Calculations with TPSS in VASP are used to find at which biaxial strain in the (110) plane the Fermi velocity of Ta (bcc) comes to 5.41 ×10⁵ m/s, within 0.03 ×10⁵ m/s. Runs could be performed at 0, +1.5, +3 and +4.5 % and at no other settings.

To begin with, a run at 0 % gives 5.97 ×10⁵ m/s.

With the first run placed at the extreme end of the range and its result too high, the search could only move in one direction. +1.5 % was therefore tried next, giving 5.82 ×10⁵ m/s.

By a linear estimate from the last two runs, the target lies at about +5.6 %. At +4.5 %, the nearest setting available, the value is 5.41 ×10⁵ m/s.

The result falls within the tolerance, which concluded the search.